The aim is to find the pressure that brings the lattice parameter c of LaNi2Sn2 (I4/mmm) to 10.36 Å within 0.01 Å, using r2SCAN calculations performed in VASP. The available runs are restricted to the settings 0, 2, 4 and 8 GPa.

The initial run is made at 0 GPa and gives 10.44 Å. The last value was too high. Because pressure usually shortens the lattice parameters, the search continued at 4 GPa, where the value is 10.29 Å. Drawing a straight line through the two most recent results gives about 2.1 GPa for the target. The run at 2 GPa, the nearest available setting, gives 10.36 Å. With this result the target of 10.36 Å is met within the tolerance, and the search ends.